## Which of the crystals that contain nickel has the wanted density

The aim is to find, among 13 crystals that contain nickel, one with a density of 4.5 g/cm³, within 0.2 g/cm³. Candidates are calculated one by one with PBE in Quantum ESPRESSO 7.5.

Candidates with their known mean atomic mass:

```
candidate          mean atomic mass (u)
LiNiIO6 (P312)                     32.1
NiCu (R-3m)                        61.1
MnCoNi5Pt (Pmmm)                   75.3
CoNi2Pd (F-43m)                    70.7
CoNi2Ru (Cmmm)                     69.3
NiPdSi2 (Pmc2_1)                   55.3
In7Ni4Sb (R3m)                     96.7
Ni2Cu3AgSn2 (R3m)                  81.7
Al2NiCu (P4/mmm)                   44.1
NiTe2 (CdI2 type)                 104.6
V2CoNiSi8 (R3m)                    37.0
Al4NiRhRu2 (R-3m)                  59.0
Co3NiSi8 (Pm-3m)                   38.3
```

Earlier results for crystals that contain nickel suggest that a higher mean atomic mass usually comes with a higher density. The search uses this.

Starting with CoNi2Ru gives 9.8 g/cm³. The last result is too high. A lower mean atomic mass points to V2CoNiSi8 (37.0 u), which gives 4.4 g/cm³. The result lies within the tolerance, so this is the crystal being sought.